Target: a volume per atom of 21.34 Å³ for PdTe (NiAs type), within 0.03 Å³. Variable: biaxial strain in the (0001) plane. Method: PBEsol in the unnamed plane-wave code. For this search, runs are limited to -1.5, -0.75, 0, +0.75 and +1.5 %.

Starting point: -1.5 %, with a result of 20.73 Å³.

So far the result is too low. It is known that stretching a crystal usually gives it more volume. The next setting is therefore 0 %, and it yields 21.02 Å³.

By a linear estimate through the last two points, the target lies at about +1.66 %. The next run uses +1.5 % and yields 21.36 Å³.

The result matches 21.34 Å³ within the tolerance. The search ends here.